Finding the pressure at which Mg2FeH6 (Fm-3m) reaches a set density

I search for the pressure that gives Mg2FeH6 (Fm-3m) a density of 2.87 g/cm³ (tolerance 0.03 g/cm³), calculating with PBEsol in Quantum ESPRESSO. The settings available to me are 0, 5, 10 and 20 GPa, and no others.

I start at 10 GPa, which gives 3.17 g/cm³. The last result is too high, and pressure raises the density. I therefore chose 0 GPa as the next setting. Result: 2.87 g/cm³. That is within the tolerance, so I stop here after two runs.